## Pressure required for a target maximum zone-centre phonon frequency without LO shift in NbW (Cmmm)

The target is a maximum zone-centre phonon frequency without LO shift of 243.77 cm⁻¹ for NbW (Cmmm), within 1.00 cm⁻¹, and the setting to be found is the pressure. All runs use PBE in VASP. The available settings are limited to 0, 3, 6, 9 and 12 GPa, and no runs are possible between or beyond them.

Starting at 0 GPa, the calculation gives 225.99 cm⁻¹. The starting setting sat at the edge of what is available, and the value it produced is too low. That leaves only settings on one side. Running 3 GPa next gives 232.57 cm⁻¹. The straight line through the last two points crosses the target at about 8.1 GPa. Running at 9 GPa, the closest available setting, gives 243.88 cm⁻¹. This is within the tolerance, so the search ends here after three runs.